The task is to find which of 15 crystals of three elements has a band gap of 3.0 eV, to within 0.2 eV. Calculations with r2SCANh in VASP give the band gap of one candidate at a time. The crystal structures rest on a relaxation with PBEsol, carried out before the present calculations.

We already know the mean atomic mass of every candidate and list it below.

| candidate | mean atomic mass (u) |
|---|---|
| Si2GeO6 (C222) | 25 |
| PbPS3 (P2_1/c) | 67 |
| Sr4Se3S (Pm-3m) | 77 |
| K6Br3N (Fm-3m) | 49 |
| PbPTe3 (P2_1/c) | 124 |
| Si2N2O (Cmc2_1) | 20 |
| LuNbO4 (C2/c) | 55 |
| HfSiC2 (R3m) | 58 |
| ScAl2N3 (P3m1) | 23 |
| GdLuO3 (P3m1) | 76 |
| Sc3AlN4 (P-43m) | 27 |
| ZrTiO4 (Cmmm) | 34 |
| TiSi2O6 (C2) | 22 |
| YCuO2 (P6_3/mmc) | 46 |
| HfNiSn (half-Heusler) | 119 |

Among crystals of three elements, a higher mean atomic mass mostly goes with a smaller band gap, as earlier results show. The search uses this to pick candidates.

The first candidate is LuNbO4, and its band gap is 4.9 eV.

Too high, so we pick a crystal with a higher mean atomic mass. The choice is Sr4Se3S, at 77 u, which gives 3.2 eV.

This crystal is the one the search looks for, so the search ends.